This section describes a search among 15 crystals of space group R3 for one whose Debye temperature equals 347.8 K, within 20.0 K. Each candidate is calculated individually with SevenNet-l3i5+D3(BJ) in SevenNet 0.13.0.

Each candidate is listed below together with its mean atomic mass, which is already known.

```
candidate      mean atomic mass (u)
KLiTaNbO6                      41.6
ScGaIn2O6                      44.0
Co4SiGe3                       60.2
Y2ScInO6                       43.4
HfTiZn2O6                      45.3
Y2AlGa3In2O12                  41.8
Sc2GaInO6                      37.0
Li4TaNb3O12                    34.0
LaYScAlO6                      39.6
ScAl5N6                        22.0
HfZn2SnO6                      52.4
Al5GaN6                        24.1
Y3AlO6                         39.0
KLiNbSbO6                      35.7
MgZn5O6                        37.3
```

For crystals of space group R3, previous results indicate that the Debye temperature is mostly lower where the mean atomic mass is higher. The next candidate is chosen on this basis.

The search begins with MgZn5O6. Its Debye temperature is calculated to be 397.7 K. Being above the target, this result points to a crystal with a higher mean atomic mass. KLiTaNbO6, whose mean atomic mass is 41.6 u, gives 355.0 K. With this result the search is complete after two runs. The crystal matches 347.8 K within the tolerance.